Which of the crystals that contain selenium has the formation energy we want

Let's search 11 crystals that contain selenium for one whose formation energy comes to −0.80 eV/atom, within 0.02 eV/atom, calculating one candidate at a time with PBE+D4 in CP2K.

For every candidate, we already know the mean atomic mass, listed here:

```json
[
  {"candidate": "BiSbSe3 (R3m)", "mean atomic mass (u)": 113.5},
  {"candidate": "BiSe3 (P4/mmm)", "mean atomic mass (u)": 111.5},
  {"candidate": "ZnIn2Se4 (spinel)", "mean atomic mass (u)": 87.3},
  {"candidate": "AlGa2Tl3TeSe5 (Cm)", "mean atomic mass (u)": 108.5},
  {"candidate": "As2Te2Se (R3m)", "mean atomic mass (u)": 96.8},
  {"candidate": "BiSe3 (R3m)", "mean atomic mass (u)": 111.5},
  {"candidate": "Li2CdSiSe4 (I-4)", "mean atomic mass (u)": 58.8},
  {"candidate": "In2Se2S (P3m1)", "mean atomic mass (u)": 83.9},
  {"candidate": "AlGaTeSe (P3m1)", "mean atomic mass (u)": 75.8},
  {"candidate": "Cu2AuAsSeS3 (Cm)", "mean atomic mass (u)": 71.8},
  {"candidate": "Cd3HgSe2S2 (P3m1)", "mean atomic mass (u)": 95.0}
]
```

Here is what guides the choice: among crystals that contain selenium, a higher mean atomic mass mostly goes with a higher formation energy, going by earlier results.

Our first calculation is for ZnIn2Se4, which comes to −0.54 eV/atom.

The result exceeds the target, and the search turns to a lower mean atomic mass. The choice is Cu2AuAsSeS3, at 71.8 u, which yields −0.11 eV/atom.

So Cu2AuAsSeS3 is a step the wrong way, which tells us there's more to this than the mean atomic mass. Because the result was too high, I looked for a lower mean atomic mass and chose Li2CdSiSe4 at 58.8 u. I got −0.79 eV/atom.

Here we have it: this crystal is the one we wanted.